## Adjusting strain along [001] under uniaxial stress to reach a target transverse strain in In3Ru (P4_2/mnm)

Target for this series: a transverse strain of −0.84 % for In3Ru (P4_2/mnm), within 0.09 %, by adjusting the strain along [001] under uniaxial stress. Calculations are done with r2SCAN in VASP 6.6.1. The accessible settings are limited to -3, -1.5, +1.5 and +3 %, and the answer is therefore confined to these values.

The series began at −3 %, with a result of 0.96 %. The present result is too high, and because a crystal that is stretched in one direction usually shrinks across it, the appropriate side of the range is clear. The next run, at +1.5 %, returned −0.44 %. The last two results, joined by a straight line, indicate roughly +2.8 %. At +3 %, the closest setting, the result was −0.85 %. The result agrees with the target of −0.84 % within the tolerance, so no further runs are needed. The search took three runs.